We sought the share of Na replaced by Li at which the lattice parameter a of Na6MnCl8 (Fm-3m) reaches 11.30 Å within 0.05 Å, using PBE calculations in the unnamed code. Calculations are available only at the following settings: 0, 33.3, 66.7, 83.3 and 100 %.

We began at 33.3 %, which yields 11.07 Å. This is too low, and since the direction of change is not yet known, a second run was made at 66.7 %. It gives 10.75 Å. Drawing a straight line through the two most recent runs gives an estimate of about 9 %. The nearest setting available is 0 %, which yields 11.33 Å. With the target of 11.30 Å reproduced within the tolerance, the search is complete.